This section finds, by PBEsol calculations in VASP, the pressure at which the volume per atom of TiNbO4 (P-4m2) comes within 0.02 Å³ of 9.88 Å³. Calculations are available only at 0, 1.5, 3 and 6 GPa.

Starting at 0 GPa, the value obtained is 10.05 Å³. It is known that pressure lowers the volume per atom. As the value so far is too high, the search continued with 1.5 GPa. The result was 9.96 Å³.

The straight line through the previous two results meets the target at roughly 2.8 GPa, so the next run is at 3 GPa, the closest setting available. It gives 9.88 Å³. This meets the target within the tolerance. No further runs were made.